Young's modulus across crystals that contain indium: finding a suitable candidate

This search covers 14 crystals that contain indium. The goal is a Young's modulus of 238 GPa within 9 GPa, and candidates are calculated one after another using PBE in the unnamed plane-wave code.

From earlier calculations, the volume per atom of each candidate is already known:

| candidate | structure | volume per atom (Å³) |
|---|---|---|
| Al2InP3 | Imm2 | 22.528 |
| In4Si3GeO14 | R-3m | 10.148 |
| GaInO3 | C2/m | 12.841 |
| GaIn4Bi5 | I-4m2 | 38.884 |
| AlGa4InAs6 | C222 | 24.565 |
| InHO2 | Pmn2_1 | 10.421 |
| Al3InO6 | R3 | 9.733 |
| InN | rock salt | 13.034 |
| GaInSe3 | P6_3/mmc | 25.888 |
| Ca2YInTe5 | P2_1 | 32.869 |
| AlIn5SbAs3P2 | P1 | 28.416 |
| GaIn4As5 | I-4m2 | 28.385 |
| Y2Sc3In3N8 | Cmm2 | 12.943 |
| Y2InTl5 | I4/mmm | 26.979 |

Earlier results for crystals that contain indium show that those with a larger volume per atom mostly have a lower Young's modulus. We use this to guide the choice of the next candidate. The calculation for GaIn4Bi5, our first candidate, returns 35 GPa. To bring the value up toward the target, we try a smaller volume per atom. InN, at 13.034 Å³, gives 237 GPa. That result is within the tolerance, so this crystal is the one sought.